The question here is at which share of As replaced by Sb the lattice parameter a of SnAs (rock salt) reaches 5.730 Å, within 0.002 Å. We'll answer it with PBEsol calculations in the unnamed plane-wave code. The runs are limited to 0, 3.7, 6.25 and 12.5 %, with nothing in between.

The first run, at 0 %, gives 5.714 Å. Here the first run already used the outermost setting and landed too low. With only one side left to try, we take 6.25 %, and the result is 5.741 Å.

From a straight line through the last two runs, the target should be around 3.7 %. We run at 3.7 %, the nearest available setting, and get 5.730 Å. This is close enough to 5.730 Å, within the tolerance, so the search is done after three runs.

Putting all of those runs in one place, in order, gives the following table.

| share replaced (%) | a (Å) |
|---|---|
| 0 | 5.714 |
| 6.25 | 5.741 |
| 3.7 | 5.730 |